Goal for Ti3CrN4 (P4/mmm): find the share of Ti replaced by Hf that gives a lattice parameter c of 8.79 Å, to within 0.02 Å. Runs are done in VASP 6.6.1 at the PBEsol level. We can set up runs at 0, 16.7, 50, 83.3 and 100 % and at no other setting.

Beginning with 16.7 %, the value comes out at 8.40 Å. The value is below the target. To learn the direction, 50 % is tried next and gives 8.57 Å.

The last two runs, joined by a straight line, put the target near 93 %. Next is 100 %, the nearest available, with 8.80 Å. This meets the target of 8.79 Å. Search ends.

In the order they were carried out, the runs were as follows.

```
share replaced (%)  c (Å)
16.7                 8.40
50                   8.57
100                  8.80
```